At what pressure does Mg2C3 (Pnnm) attain a volume per atom of 11.9 Å³, to within 0.1 Å³? Calculations with PET-OMat-S in UPET 0.3.1 are used to answer this. Calculations are available only at the following settings: 0, 3, 6 and 12 GPa.

At 6 GPa, the initial calculation yields 12.1 Å³.

So far the value is too high. It is known that pressure lowers the volume per atom. The search therefore moves to 12 GPa, and the result is 11.5 Å³. Although 11.9 Å³ lies between the results for 6 GPa and 12 GPa, which are adjacent among the available settings, neither result falls within the tolerance. Of the two, 6 GPa comes closest, with 12.1 Å³. Interpolating linearly gives an estimate of about 8.0 GPa.